The target is a lattice parameter b of 3.52 Å for CaCN2 (R-3m), within 0.02 Å. I varied the share of Ca replaced by Mg and calculated each setting with PET-OMAD-S in UPET. Any run would have to use one of 0, 33.3, 66.7 and 100 %.

The first run, at 100 %, gives 3.26 Å. My first run sat at the very end of the available settings. Its value came out too low. So the search can only move in one direction. I ran 66.7 % next. The result is 3.39 Å. A linear estimate through the last two runs points to about 33 %. 33.3 % is the nearest setting available, and it gives 3.53 Å. This one is within the tolerance. The search is finished.